# TiRuBi2O6 (R-3m): pressure required for a target lattice parameter a

Search over the pressure for TiRuBi2O6 (R-3m), target lattice parameter a 5.350 Å, tolerance 0.004 Å. Method PBEsol, program GPAW. Runs can be set up at 0, 1.5, 3, 4.5 and 6 GPa. Intermediate settings are not possible.

First run at 0 GPa: 5.425 Å. The value is too high. Pressure usually shortens the lattice parameters, so the search moves to 3 GPa, which gives 5.381 Å. Straight-line estimate: 5.1 GPa. Next run at the nearest available setting, 4.5 GPa. Result 5.361 Å. From a linear estimate through the last two points, the target lies at about 5.3 GPa. The nearest setting available is 6 GPa, which gives 5.342 Å. The target 5.350 Å falls between the results of the neighbouring settings 4.5 GPa and 6 GPa. Neither is within tolerance. Best available: 6 GPa, 5.342 Å. By linear interpolation the target would be reached near 5.4 GPa.